I tried to identify which of 10 crystals of four elements has a mean nearest-neighbour distance matching 1.7858 Å within 0.0300 Å. For this I ran PET-OMAD-S calculations in UPET, one candidate at a time. The table below lists the mean atomic mass of each candidate, which was already known.

<table>
<tr><th>candidate</th><th>structure</th><th>mean atomic mass (u)</th></tr>
<tr><td>GaInSb2N4</td><td>R3m</td><td>60.5</td></tr>
<tr><td>Zr3HfC2N2</td><td>Cm</td><td>63.0</td></tr>
<tr><td>Li4CuAg3S4</td><td>I-42m</td><td>45.3</td></tr>
<tr><td>Hf2NbWGe8</td><td>Pmmm</td><td>101.2</td></tr>
<tr><td>KAs4ClO6</td><td>P6/mmm</td><td>39.2</td></tr>
<tr><td>In4Ni6AgPd</td><td>Pmm2</td><td>85.5</td></tr>
<tr><td>Al2In4SbAs5</td><td>Cm</td><td>84.1</td></tr>
<tr><td>GaB3As2N2</td><td>Amm2</td><td>35.0</td></tr>
<tr><td>Mg2SnPBr3</td><td>P4/mmm</td><td>62.6</td></tr>
<tr><td>Li4AlAgSn2</td><td>C2/m</td><td>50.0</td></tr>
</table>

For crystals of four elements, earlier results suggest that the mean nearest-neighbour distance is mostly larger when the mean atomic mass is higher. I used this rule to pick candidates.

I began the search with Li4CuAg3S4 and obtained 2.4668 Å. This was too high, so I chose a crystal with a lower mean atomic mass next: GaB3As2N2, whose mean atomic mass is 35.0 u. It gave 1.7958 Å. I took this crystal as the answer, having made two runs.